My aim is a crystal among 13 crystals that contain strontium with a formation energy of -2.921 eV/atom, give or take 0.090 eV/atom. I run PBE calculations in VASP for one candidate after another.

Before choosing, I collected the volume per atom of each candidate from earlier calculations, as shown in the following table.

\begin{tabular}{lrr}
\hline
candidate & structure & volume per atom (Å³) \\
\hline
SrHfTi2O6 & R32 & 11.9 \\
Sr2PtTeO6 & I4/m & 13.9 \\
Ba2SrNi6P6 & Immm & 17.9 \\
Sr3TiRuO7 & I4mm & 13.3 \\
Sr2TaS2O2 & Imm2 & 20.0 \\
Sr2HfSnO6 & Fm-3m & 14.0 \\
SrCu2SnSe4 & Ama2 & 25.8 \\
Sr2NbBiSe6 & P4/mmm & 30.5 \\
SrLi2HfGe2 & P-62m & 20.4 \\
BaSr2CdFe2O6 & Cm & 15.2 \\
SrNi2As2 & I4/mmm & 18.4 \\
SrCaNbFeO6 & F-43m & 12.1 \\
SrZnGa2Pd & I-4m2 & 21.0 \\
\hline
\end{tabular}

Earlier results for crystals that contain strontium show that those with a larger volume per atom mostly have a higher formation energy, and I used this to guide my choice. The first calculation, for Sr2NbBiSe6, gives -0.798 eV/atom. Since the result is too high, I moved to Ba2SrNi6P6, whose volume per atom is smaller at 17.9 Å³. The result is -0.799 eV/atom. Above target, so the next candidate is SrHfTi2O6, with a smaller volume per atom of 11.9 Å³. It gives -2.929 eV/atom. This crystal meets the target of -2.921 eV/atom, and I stopped the search here.